### Looking through crystals of space group P-3m1 for a target longitudinal speed of sound

The question was which of 10 crystals of space group P-3m1 comes to a longitudinal speed of sound of 7.20 km/s, within 0.10 km/s. I calculated the longitudinal speed of sound one candidate at a time with PET-OMat-S in UPET 0.3.1. The following table gives the mean nearest-neighbour distance of all the candidates, as found in earlier calculations.

\begin{tabular}{lr}
\hline
candidate & mean nearest-neighbour distance (Å) \\
\hline
TiAlMoC & 2.2790 \\
FeCo3 & 2.4847 \\
In3Co2Ni & 2.7069 \\
Ta5AlC6 & 2.2197 \\
AlIn2As3 & 2.7703 \\
HfTiNbN3 & 2.1891 \\
CuPtSn2 & 2.6902 \\
Hf3Ti3Al6C10 & 2.0970 \\
Ti2TaC2N & 2.1683 \\
Al6Co3AgPt2 & 2.5720 \\
\hline
\end{tabular}

Earlier results for crystals of space group P-3m1 show that those with a larger mean nearest-neighbour distance mostly have a lower longitudinal speed of sound, and I used this to guide the choice. To begin with I took AlIn2As3, which gave 3.87 km/s. That is too low, so next I took a crystal with a smaller mean nearest-neighbour distance: TiAlMoC, whose mean nearest-neighbour distance is 2.2790 Å. It gave 7.46 km/s. Being too high, the result pointed to a crystal with a larger mean nearest-neighbour distance. That was FeCo3, at 2.4847 Å, with a result of 4.86 km/s. No match turned up. Based on the rule behind the search and on what we have so far, the mean nearest-neighbour distance of the crystal we are after ought to lie between 2.2790 Å and 2.4847 Å. The untried candidates all fall outside that range, so the search stops here, with TiAlMoC at 7.46 km/s as the closest result.